Among 10 crystals that contain lead, the one with a longitudinal speed of sound of 3.0 km/s, within 0.2 km/s, was sought by calculating one candidate after another with PET-MAD-S 1.6+D3(BJ) in UPET.

The following table gathers the mean nearest-neighbour distance of the candidates, taken from earlier calculations.

| candidate | structure | mean nearest-neighbour distance (Å) |
|---|---|---|
| Mg5PbSe3S3 | Cm | 2.494 |
| PbTiO3 | P4mm | 1.994 |
| CaPbF4 | R-3m | 2.394 |
| Cs3Cd2PbF9 | P-3m1 | 2.430 |
| MgPb2Br6 | P-31m | 2.773 |
| MgSnPbBr6 | P312 | 2.765 |
| Si4GePbN8 | F-43m | 1.890 |
| Si4PbC5 | I-4m2 | 1.931 |
| SiSn2PbO8 | Cmmm | 1.919 |
| Ba2TiPbO6 | Fm-3m | 2.176 |

The choice of candidates was guided by a trend seen earlier for crystals that contain lead: where the mean nearest-neighbour distance is larger, the longitudinal speed of sound is mostly lower.

Mg5PbSe3S3 is taken first, and its longitudinal speed of sound comes to 4.2 km/s. Being too high, the result leads to MgSnPbBr6, a candidate with a larger mean nearest-neighbour distance of 2.765 Å. Its calculation gives 3.2 km/s. This is the crystal that was sought, and the search ends here.